Density of TaNbN2 (Pmmn) as a function of pressure

Task: find the pressure at which TaNbN2 (Pmmn) has a density of 11.694 g/cm³, give or take 0.020 g/cm³. Each run uses PBE in VASP. Only a fixed set of settings is allowed: 0, 2.5, 5 and 10 GPa.

We start at 10 GPa. The result is 11.951 g/cm³. So far the value is too high. Since pressure raises the density, the search moves to 5 GPa. The result is 11.780 g/cm³. Fit a straight line to the last two points. It meets the target at about 2.5 GPa. So the next run is at 2.5 GPa, the nearest setting, and gives 11.691 g/cm³. The target is met, so the search finishes.